For Mg5Al3 (Amm2), the aim is to locate the share of Al replaced by Zn at which the density of states near the Fermi level equals 0.327 states/eV per atom within 0.006 states/eV per atom. The runs below were done with r2SCAN in the unnamed code. Calculations for this entry are available only at 0, 33.3, 66.7 and 100 %.

A first calculation at 33.3 % returns 0.382 states/eV per atom. That is above the target, but one run alone does not reveal the direction to take. A second run at 100 % yields 0.276 states/eV per atom. A linear estimate from the last two results puts the target near 68 %, so the next run is at 66.7 %, the closest setting available, and gives 0.328 states/eV per atom. The target of 0.327 states/eV per atom is met at 66.7 %, where the value is 0.328 states/eV per atom, after three runs in total.